The question considered here is which of 16 crystals that contain lead reaches a Young's modulus of 56.3 GPa to within 6.0 GPa. Calculations in MACE with MACE-MPA-0 address it, candidate by candidate. For each candidate, the formation energy has been determined in previous calculations, as summarised in the table below.

```
candidate	structure	formation energy (eV/atom)
Mn2AlGaPb2	P4mm	0.0998
ZnCu2PbTe4	Aem2	-0.1871
V4Ni4Si3Pb	P-43m	-0.1325
Ge5Sn2Pb3	C2	0.1618
SnPbTeS	Pm	-0.3832
MgPbO3	cubic perovskite	-0.9491
InPbO2	P4/mmm	-0.9999
BaSr2PbO	P4/mmm	-1.4625
SrSn2PbO6	Fm-3m	-1.9257
Li2Ta2PbO7	I4/mmm	-2.5937
SrAg4PbO4	C2	-0.9502
Sn4Pb2Se5S	Cm	-0.4734
Mg2PbP2	P-4m2	-0.2768
SrAl2PbO6	P4/mmm	-2.3729
Ge3PbTeSe3	P4/mmm	-0.1747
CaHfTiPbO6	Pm	-2.9786
```

Among crystals that contain lead, a higher formation energy has generally been found to accompany a lower Young's modulus in earlier results. The selection of candidates is guided accordingly.

For Ge3PbTeSe3, the first crystal considered, the Young's modulus comes out as 69.2 GPa.

To lower the result, a candidate with a higher formation energy is selected, namely Mn2AlGaPb2 (0.0998 eV/atom). It yields 52.4 GPa.

With this result, the crystal sought has been found, the target of 56.3 GPa having been met after two runs.